Calculations with PBEsol in VASP 6.6.1 are used to find out which strain along [0001] under uniaxial stress brings the minimum direct gap of GaCuO2 (R-3m) to 1.53 eV, to within 0.01 eV. Only a fixed set of settings is available for the runs, namely -0.8, 0, +0.8 and +1.6 %.

A first run is made at 0 %, and it gives 1.65 eV. The result lies above the target, but with only one run it is not clear which way to move. A second run at -0.8 % gives 1.71 eV. The last two results suggest, using a straight line, that the target lies at about +1.60 %. The run at +1.6 %, the nearest available setting, gives 1.53 eV. This meets the target of 1.53 eV within the tolerance, and the search ends.

The table below lists all the runs described above, in the order in which they were made.

| strain (%) | minimum direct gap (eV) |
|---|---|
| 0 | 1.65 |
| -0.8 | 1.71 |
| 1.6 | 1.53 |